## Drude plasma energy of HfN (rock salt) as a function of biaxial strain in the (110) plane

The biaxial strain in the (110) plane is varied until the calculated Drude plasma energy of HfN (rock salt) comes within 0.020 eV of 8.821 eV. All runs use PBE in VASP 6.6.1. Results may be obtained at -1.2, 0, +1.2 and +2.4 %, but not at intermediate or other settings.

Starting at 0 %, the calculation gives 9.157 eV. The result exceeds the target, but one run does not indicate the direction of change. A second run at +1.2 % gives 8.986 eV. The straight line through the two most recent points crosses the target at about +2.4 %. A run at +2.4 %, the nearest available setting, gives 8.822 eV. This satisfies the tolerance. In total the search comprised three runs.

The runs described above are listed in the following table in the order in which they were carried out.

```
strain (%)  Drude plasma energy (eV)
0                              9.157
1.2                            8.986
2.4                            8.822
```